To find the biaxial strain in the (110) plane at which Tl2Te5 (I4/m) attains a volume per atom of 32.9 Å³, within 0.1 Å³, we performed a series of PBEsol calculations with GPAW. Since runs are possible only at -1.6, -0.8, 0, +0.8 and +1.6 %, the answer is restricted to these values.

An initial calculation at +0.8 % yields 33.8 Å³. It is known that stretching a crystal usually gives it more volume. As the current result was too high, this pointed to -0.8 % as the next setting, and the run there gave 32.9 Å³. This is close enough to the target of 32.9 Å³ to fall within the tolerance, which ended the search.